We search for the share of Al replaced by Sn that brings the lattice parameter c of Al2Cu (I4/mcm) to 5.1891 Å, allowing 0.0300 Å, using PBEsol in the unnamed plane-wave code. The available runs cover 0, 25, 50, 75 and 100 % and no other settings.

A first run at 25 % yields 5.0578 Å. This is too low, and one run does not show which way to go. A second run at 0 % gives 4.8293 Å.

A straight line through the last two runs reaches the target at about 39 %. The nearest available setting is 50 %, which gives 5.2017 Å. This is within the tolerance, so the search stops here.